Which of 8 crystals that contain antimony has a minimum direct gap of 1.9 eV, within 0.1 eV? I calculate the minimum direct gap candidate by candidate with optB88-vdW in VASP. Before these calculations, I had relaxed the crystal structures with PBEsol. For every candidate I already have the mean atomic mass:

```
candidate    structure  mean atomic mass (u)
TaSbO5            I4mm                  54.7
LaSb5O12          R-3m                  52.2
ScSb5O12          R-3m                  47.0
Al2SbP            P3m1                  51.7
Al2In3SbAs4         Cm                  82.0
Al5In3Sb8           Cm                  90.8
YSb5O12           R-3m                  49.4
Al5InSb6          Pmm2                  81.7
```

Earlier results for crystals that contain antimony show that those with a higher mean atomic mass mostly have a smaller minimum direct gap. I use this to guide the choice of the next candidate.

I start with YSb5O12. Its minimum direct gap comes out as 3.4 eV.

Since the result exceeds the target, I choose Al5InSb6, with a higher mean atomic mass of 81.7 u. It yields 1.1 eV.

With the result below the target, I go to a lower mean atomic mass and calculate TaSbO5 (54.7 u). It gives 1.9 eV.

That matches the target of 1.9 eV within the tolerance, and I stop after three runs.